Search over pressure for a given density of LaYAl2O6 (P4/mmm)

This search determines the pressure that gives LaYAl2O6 (P4/mmm) a density of 6.072 g/cm³ within 0.006 g/cm³. Each run is an r2SCAN calculation in GPAW 26.7.0. The available settings are limited to 0, 1.5, 3 and 4.5 GPa.

At 0 GPa, the first calculation gives 5.988 g/cm³. So far the result is too low. It is known that pressure raises the density. This points to 3 GPa as the next setting, and it gives 6.069 g/cm³. The run at 3 GPa gives 6.069 g/cm³, which meets the target of 6.072 g/cm³ after two runs.